Here the pressure is varied until the density of NaCoO2 (R-3m) lies within 0.03 g/cm³ of 5.33 g/cm³. Every run uses revPBE and the program GPAW. It should be borne in mind that the computations are limited to 0, 5, 10, 15 and 20 GPa.

At 0 GPa the calculation gives 4.75 g/cm³.

It is known that pressure raises the density. With the present result too low, that points us towards 5 GPa, and the calculation there gives 4.93 g/cm³.

A straight line through the last two runs reaches the target at about 16.1 GPa. The nearest available setting is 15 GPa, which gives 5.22 g/cm³.

The straight line through the last pair of points crosses the target at about 18.8 GPa, so the next run is at 20 GPa, the nearest setting. It yields 5.35 g/cm³.

This meets the target of 5.33 g/cm³ within the tolerance, and the search ends after four runs.